Which of 13 crystals of space group P3m1 has an elastic constant C44 of 55 GPa within 2 GPa? Candidates are calculated one at a time with PBEsol in VASP 6.6.1. For each candidate, volume per atom is already available from earlier calculations:

```
candidate   volume per atom (Å³)
Al2Ga3InP6                 21.06
ScCuS2                     17.56
In3SbAsP                   29.32
MgHg2S3                    24.48
AlGeP                      21.30
Mg3Te2S                    29.44
Si3Sn                      23.27
LuCuS2                     18.78
Mg4TiSiO8                  10.88
InB2AsP2                   16.12
NbGaN2                     12.34
MnFeNi                     10.17
Ga2SbAsN2                  17.11
```

Within crystals of space group P3m1, earlier results link a larger volume per atom to a lower elastic constant C44 in most cases. The selection relies on this. The search starts with Al2Ga3InP6, which gives 36 GPa. To raise the value, a crystal with a smaller volume per atom is taken: InB2AsP2, at 16.12 Å³. Its result is 28 GPa. The result for InB2AsP2 moved away from the target, contrary to the rule of thumb. The volume per atom is therefore not the only factor. The search continues. To raise the value, a crystal with a smaller volume per atom is taken: MnFeNi, at 10.17 Å³. Its result is 116 GPa. Joining the last two results by a straight line gives a volume per atom of roughly 14.29 Å³ for the target. The closest candidate left is NbGaN2, with 12.34 Å³. It gives 39 GPa. By a linear estimate from the last two results, the target lies at a volume per atom near 11.89 Å³. Mg4TiSiO8, at 10.88 Å³, is the closest remaining candidate and gives 56 GPa. This crystal meets the target of 55 GPa within tolerance. The search ends after five runs.